This memo reports a search among 15 crystals that contain aluminium for one with a formation energy of −0.9596 eV/atom, to within 0.0900 eV/atom. Candidates are calculated one after another with PBE using the unnamed code.

Earlier calculations give the volume per atom for every candidate, as listed below.

```
candidate           volume per atom (Å³)
Li3Al2GaO6 (C2/m)                   8.58
Ti2AlN (P6_3/mmc)                  13.24
Al2AsP (Cm)                        22.14
TiTaAlC (P-6m2)                    14.23
AlGaAg2Te4 (I-4)                   31.54
Al2Ga2Sb3As (Fmm2)                 28.33
GaAlN2 (Pmn2_1)                    11.19
Al3Ga2P5 (I-4m2)                   20.89
TiTaAlC (P6_3mc)                   14.17
AlIn5Sb4N2 (Pm)                    27.18
AlNi2O4 (I4_1/amd)                  9.74
Ba2TaAlO6 (Fm-3m)                  12.95
Al4CoCu2Ir (Cmm2)                  13.12
BaAl4Si3 (P4/mmm)                  21.64
AlFe6PN2 (I-42m)                   10.15
```

For crystals that contain aluminium, earlier results link a larger volume per atom to a higher formation energy in most cases. The choice of candidates follows that trend.

Run 1: Al2Ga2Sb3As, with −0.2151 eV/atom.

The value is above target. A smaller volume per atom should help, so Al2AsP (volume per atom 22.14 Å³) was run next and gives −0.5590 eV/atom.

The next choice follows a straight line through the last two results, which reaches the target at a volume per atom near 14.93 Å³. Nearest remaining is TiTaAlC (P-6m2) (14.23 Å³), with −0.6651 eV/atom.

Next, GaAlN2, picked for its smaller volume per atom of 11.19 Å³ because the last value was too high. It returns −0.9028 eV/atom.

Since this crystal fits, the search stops after four runs.